**Biaxial strain in the (11-20) plane required for a target mean nearest-neighbour distance in MgS (P6_3mc)**

Calculations with PBEsol in the unnamed plane-wave code are used to find the biaxial strain in the (11-20) plane at which MgS (P6_3mc) has a mean nearest-neighbour distance of 2.4334 Å, within 0.0009 Å. Only the settings -2.25, -1.5, -0.75 and 0 % are available for runs.

The first run, at 0 %, gives 2.4456 Å.
The value obtained so far is too high. Since stretching a crystal usually moves its atoms apart, −0.75 % was run next, and 2.4387 Å was obtained.
A linear estimate from the last two runs places the target at about −1.33 %. The run is made at −1.5 %, the nearest available setting, and gives 2.4329 Å.
With this, 2.4334 Å is reached within the tolerance, and no further setting is tried.

A complete list of the runs, in the order in which they were carried out, is given below.

```
strain (%),mean nearest-neighbour distance (Å)
0,2.4456
-0.75,2.4387
-1.5,2.4329
```